There are 11 crystals of space group P4/mmm. We need one with an elastic constant C13 of 115 GPa within 5 GPa. Each candidate is run separately with LDA in GPAW. The candidates and their formation energy, as found in earlier calculations, are as follows.

```json
[
  {"candidate": "Ba2ZrPbO6", "formation energy (eV/atom)": -2.868},
  {"candidate": "Sr2ZrPbO6", "formation energy (eV/atom)": -2.806},
  {"candidate": "NbCo2Rh", "formation energy (eV/atom)": -0.347},
  {"candidate": "HfTiN2", "formation energy (eV/atom)": -2.108},
  {"candidate": "NbW3", "formation energy (eV/atom)": -0.068},
  {"candidate": "Ca2ZrPbO6", "formation energy (eV/atom)": -2.651},
  {"candidate": "Al2CoCu", "formation energy (eV/atom)": -0.461},
  {"candidate": "RbMg4As2P", "formation energy (eV/atom)": -0.666},
  {"candidate": "Al2CuIr", "formation energy (eV/atom)": -0.561},
  {"candidate": "Hg2Ir", "formation energy (eV/atom)": 0.149},
  {"candidate": "Al2CuRh", "formation energy (eV/atom)": -0.658}
]
```

Guide for the choice: among crystals of space group P4/mmm, a higher formation energy has mostly come with a higher elastic constant C13 in earlier results.

1. First candidate: Sr2ZrPbO6. Its elastic constant C13 is 81 GPa.
2. Too low, so we look for a higher formation energy. HfTiN2 has -2.108 eV/atom. It gives 117 GPa.

This is the crystal in question, and the search is done.